Here we look for a crystal with an elastic constant C12 of 159.4 GPa, within 3.0 GPa, among 12 crystals of space group I-42m. One candidate at a time is calculated with r2SCAN using VASP 6.6.1. Before we start, let's look at the formation energy of each candidate, as found in earlier calculations.

```
candidate   formation energy (eV/atom)
Au2HgSiTe4                     -0.0740
Ga2HgTe4                       -0.3560
HfBeAg2S4                      -0.9064
Mg2AlCuTe4                     -0.7200
Al4CSN2                        -1.0755
TiCdCu2Se4                     -0.7013
Mg2AlCuS4                      -1.3070
In2CdSnP4                      -0.2698
ScGaAg2S4                      -0.9434
Al4CN2O                        -1.5602
Cu2HgCl4                       -0.6273
NbCu3S4                        -0.6747
```

Since earlier results for crystals of space group I-42m show that a higher formation energy mostly comes with a lower elastic constant C12, the formation energy gives us a hint about where to look. As a first try, HfBeAg2S4 gives 65.3 GPa. This is too low, so a crystal with a lower formation energy is taken next: Al4CN2O, with -1.5602 eV/atom. It gives 157.7 GPa. This crystal matches the target, which ends the search after two runs.